This part concerns Co (fcc). Using PBEsol calculations in SIESTA, I search for the share of Co replaced by Pt at which its density of states near the Fermi level is 1.18 states/eV per atom, give or take 0.01 states/eV per atom. The starting point was a set of structures relaxed earlier with r2SCAN. My runs are restricted to 0, 12.5, 50, 87.5 and 100 %.

My first calculation was at 12.5 %. The result is 1.16 states/eV per atom. That is too low, but from one run I cannot yet say which way the setting should change. A second run at 0 % gives 1.14 states/eV per atom.

The last step went the wrong way. The next run, at 87.5 % on the opposite side, gives 1.41 states/eV per atom. Between 12.5 % and 87.5 % the value must pass the target, so I calculated at 50 % next and got 1.19 states/eV per atom. This is within the tolerance, so I stopped the search after four runs.